Search over thickness of a film with (110) faces for a target band gap of AgGaS2 (I-42d)

Calculations with LDA in GPAW are used to find the thickness of a film with (110) faces at which the band gap of AgGaS2 (I-42d) comes to 1.58 eV, within 0.02 eV. The crystal structures had been relaxed with PBEsol before these calculations were made. Calculations can be carried out only at the following settings: 4, 6, 8 and 10 Å.

A first run was made at 4 Å, giving 2.40 eV. As the value from the first run, made at the edge of the available settings, was too high, only settings on one side are left to be considered. The run with 6 Å gives 1.78 eV. Since the last step moved in the right direction but fell short, a run further on, at 10 Å, was made and gave 1.59 eV. As the target is reached within the tolerance, the search is stopped. Three runs were made in all.